## Searching crystals that contain sulfur for a target minimum direct gap

This search goes through 12 crystals that contain sulfur to find one with a minimum direct gap of 5.8 eV within 0.1 eV. Candidates are calculated one by one using LDA in GPAW 26.7.0. Before running these calculations, we relaxed all structures with r2SCAN. The following table gives the known mean atomic mass for each candidate.

```
candidate	structure	mean atomic mass (u)
Ga2S3	Imm2	47.1
ZnS	zinc blende	48.7
Ga2TeSeS	Cc	75.6
MgSO4	Cmcm	20.1
ZnCd2SeS2	Imm2	72.2
HgSO4	F-43m	49.4
GaInS3	C2/m	56.1
ScInAg2S4	P2/m	63.0
PbS	rock salt	119.6
ZnCd3S4	I-42m	66.4
Li3PS4	I-42m	22.5
Pb2SeS	Pmn2_1	131.4
```

Within crystals that contain sulfur, earlier results link the two properties. Crystals with a higher mean atomic mass mostly have a smaller minimum direct gap, and we pick the next candidate with this in mind.

1. For Ga2TeSeS, the first crystal we try, the result is 1.8 eV.
2. Since the result is too low, the next candidate should have a lower mean atomic mass. We take MgSO4 (20.1 u) and get 5.8 eV.

Its value is close enough to 5.8 eV, which makes it the crystal we wanted. The search took two runs.